For ZrTiSi2 (Pmn2_1), the goal is a mean nearest-neighbour distance of 2.564 Å, with a tolerance of 0.003 Å. The setting to vary is the strain along [100] under uniaxial stress, and each run is a PBE calculation in VASP. The available runs cover -3, -1.5, 0, +1.5 and +3 % and nothing in between.

We start at 0 % and obtain 2.544 Å.

The value so far is too low. Since stretching a crystal usually moves its atoms apart, the next setting to try is +3 %, which gives 2.570 Å.

The results at 0 % and +3 % bracket the target. A run at +1.5 %, between them, yields 2.557 Å.

None of the settings works. The target of 2.564 Å lies between the values from +1.5 % and +3 %, adjacent settings that both fall outside the tolerance. Of these, +3 % is closer, with 2.570 Å. Interpolating linearly, the target corresponds to about +2.3 %.